For NbSi2 (P6_422), the strain along [1-100] under uniaxial stress giving a volume per atom of 14.224 Å³, within 0.020 Å³, was sought. The runs used PBEsol in Quantum ESPRESSO 7.5. Runs were available for -1.5, 0, +1.5 and +3 %, and only for these.

The first run, at 0 %, gave 14.368 Å³.

The result up to this point was too high, and stretching a crystal usually gives it more volume. The search accordingly moved to -1.5 %, where the value was 14.218 Å³.

This was within the tolerance, and the search ended after two runs.